At which pressure does the lattice parameter c of Al7GaN8 (P3m1) reach 19.91 Å, within 0.01 Å? Calculations with PET-OMat-S+D3(BJ) in UPET 0.3.1 answer this. The available settings are limited to 0, 1.5, 3 and 4.5 GPa.

The first run, at 0 GPa, gives 20.02 Å. So far the value was too high. The next setting, 1.5 GPa, lies on the side indicated by the fact that pressure usually shortens the lattice parameters. Its result was 19.96 Å.

By a straight line through the two latest values, the target lies at about 2.8 GPa. At 3 GPa, the nearest setting, the result is 19.91 Å. The target of 19.91 Å is met within the tolerance, and the search is complete.

The following table gives every run described above, in order of execution.

```
pressure (GPa)	c (Å)
0	20.02
1.5	19.96
3	19.91
```